Using the unnamed code with PBEsol, a series of runs for Sc2InN3 (P4/mmm) was made to locate the strain along [001] under uniaxial stress that gives a minimum optical phonon frequency of 88.9 cm⁻¹ to within 0.4 cm⁻¹. Runs are restricted to 0, +1.5, +3 and +4.5 %.

A value of 91.0 cm⁻¹ is obtained in the first run, at 0 %. Here the opening run sat at a limit of the range and came out too high. The search therefore turns to the remaining side, where +3 % gives 89.1 cm⁻¹. That is close enough to 88.9 cm⁻¹, and the search concludes after two runs.